The aim was to find the biaxial strain in the (111) plane for which the birefringence of SiC (zinc blende) equals 0.0159 to within 0.0040. To this end, PBEsol calculations were run with VASP 6.6.1. Only the settings -2, -1, 0, +1 and +2 % can be used for the runs.

The starting point was 0 %, for which 0.0000 was found. The first value lies below the target. To establish which way to proceed, a second run was carried out at +1 %. The result was -0.0169. Drawing a straight line through the last two points yields about -0.9 % for the target. The next run was therefore performed at -1 %, giving 0.0170. This lies within the tolerance, and the search is ended.